### Finding the biaxial strain in the (100) plane that gives BaSrRu2O6 (P4/mmm) a chosen volume per atom

Using MACE-MPA-0 in MACE 0.3.16, we look for the biaxial strain in the (100) plane that gives BaSrRu2O6 (P4/mmm) a volume per atom of 12.905 Å³, within 0.008 Å³. For this question the available settings are -1.5, -1, -0.5 and 0 %, and the answer must be drawn from among them.

The first run, at 0 %, gives 13.005 Å³. The value so far is too high. Since stretching a crystal usually gives it more volume, the next setting lies on the side that corrects this, and it is -1 %. It gives 12.901 Å³. The result meets the target of 12.905 Å³ within the tolerance, which ends the search after two runs. An interpolation between the runs places the exact value of 12.905 Å³ at about -0.962 %.